Calculations with PBE+D3(BJ) in VASP are used to find the biaxial strain in the (001) plane at which the minimum direct gap of Mo4SeS7 (Pm) comes to 1.217 eV, allowing a deviation of 0.020 eV. It should be understood that results can be obtained solely at -4.5, -3, -1.5 and 0 %.

The initial run is made at 0 %. It gives 1.318 eV.
The first run used a setting at one end of the available range, and its result was too high. Only settings on one side therefore remain, and the next run uses -1.5 %, which gives 1.219 eV.
It agrees with the target of 1.217 eV within the tolerance, which concludes the search.